Which biaxial strain in the (001) plane gives Ti3VO8 (Cm) a density of 3.837 g/cm³? A result within 0.008 g/cm³ counts as a hit. Runs are made with r2SCAN in VASP. The runs are limited to -3, -2, -1 and 0 %.

The first setting tried is -3 %. It yields 3.884 g/cm³. The result so far is too high. We know that stretching a crystal usually lowers its density. So the next run uses -2 %. It gives 3.852 g/cm³.

The step went in the right direction. It was not large enough. At -1 % we get 3.812 g/cm³. The settings -2 % and -1 % sit next to each other, and 3.837 g/cm³ lies between their results. The tolerance is not met by either. The nearest result is 3.852 g/cm³, from -2 %. A straight line through both results crosses 3.837 g/cm³ at about -1.6 %.